Screening crystals that contain rhodium for a wanted value of effective electron mass

I search 11 crystals that contain rhodium for an effective electron mass of 1.081 mₑ, allowing 0.020 mₑ. One candidate at a time, I compute the effective electron mass with PBE in VASP. Earlier calculations give the band gap of each candidate, as listed below.

\begin{tabular}{lrr}
\hline
candidate & structure & band gap (eV) \\
\hline
CuRhO2 & R-3m & 0.7 \\
Zr2Rh2BiSb & R3m & 1.1 \\
KRhO2 & R-3m & 1.3 \\
LiRhO2 & R-3m & 1.3 \\
MgMnRh4O8 & F-43m & 0.8 \\
NaRhO2 & R-3m & 1.2 \\
CdRh2O4 & spinel & 0.8 \\
ZnRh2O4 & spinel & 0.9 \\
CaZnRh4O8 & F-43m & 0.8 \\
CaRh2O4 & spinel & 1.2 \\
MgRh2O4 & spinel & 1.1 \\
\hline
\end{tabular}

Among crystals that contain rhodium, a larger band gap has mostly gone with a larger effective electron mass in earlier results, and this guides my choice.

First I calculate NaRhO2: 0.870 mₑ.

The result is below the target. Next I try KRhO2, whose band gap is larger (1.3 eV), and obtain 1.072 mₑ.

That matches the target of 1.081 mₑ within the tolerance, so I stop here.